### A search of crystals of space group Imm2 for a given Debye temperature

We look for a Debye temperature of 870.2 K, within 30.0 K, among 13 crystals of space group Imm2. Each candidate gets its own GFN1-xTB calculation in tblite 0.8.0. Below are the candidates with their volume per atom, taken from earlier calculations.

| candidate | volume per atom (Å³) |
|---|---|
| Ga2InP3 | 23.390 |
| Al5As2P3 | 21.469 |
| Al3As2P | 21.505 |
| B3AsP2 | 12.334 |
| Si4Ge5Sn | 23.901 |
| Al3AsP2 | 21.419 |
| Ga3AsP2 | 22.928 |
| In3AsP2 | 27.017 |
| Ga5As4N | 21.324 |
| In5As3P2 | 27.400 |
| SiC3 | 8.353 |
| B7As2P3N2 | 10.546 |
| Si2Ge3Sn | 24.597 |

Earlier results for crystals of space group Imm2 show that a larger volume per atom mostly goes with a lower Debye temperature. This guides the choice among these candidates. The first candidate is B3AsP2. Its Debye temperature comes out at 838.4 K. Below target. We move to a smaller volume per atom and calculate B7As2P3N2, at 10.546 Å³. This gives 889.5 K. This crystal meets the target. No further candidates are needed.